## Searching over pressure for a target mean nearest-neighbour distance in ZrNb2Ru2N5 (Imm2)

Our question: at what pressure does the mean nearest-neighbour distance of ZrNb2Ru2N5 (Imm2) reach 2.1106 Å, within 0.0005 Å? We answer it with MACE-MPA-0 calculations in MACE. Our choice is limited to 0, 5, 10 and 15 GPa. Any other setting is outside what we can compute.

We begin with a run at 15 GPa. It returns 2.1071 Å.
So far the value is too low. Since pressure usually brings the atoms closer together, the search moves to 5 GPa. That run gives 2.1144 Å.
From a straight line through the last two results, we expect the target near 10.2 GPa. The nearest setting on offer is 10 GPa. There we get 2.1107 Å.
This is within the tolerance, and the search ends. In total we made three runs.